At which biaxial strain in the (100) plane does Al3GaSb3As (Cm) have a mean nearest-neighbour distance of 2.577 Å, within 0.002 Å? Calculations with PBEsol in VASP provide the answer. Runs exist for -2, -1, 0, +1 and +2 % and for no other settings, so the question has to be answered on this grid.

The search begins at -2 %, where the value is 2.542 Å. Our current result is too low. We know from physics that stretching a crystal usually moves its atoms apart. This points to 0 % as the next setting, and the calculation gives 2.566 Å. Drawing a straight line through the last two results, we expect the target near +0.9 %. We run the closest available setting, +1 %, and obtain 2.578 Å. This is within the tolerance of the target, so the search ends here.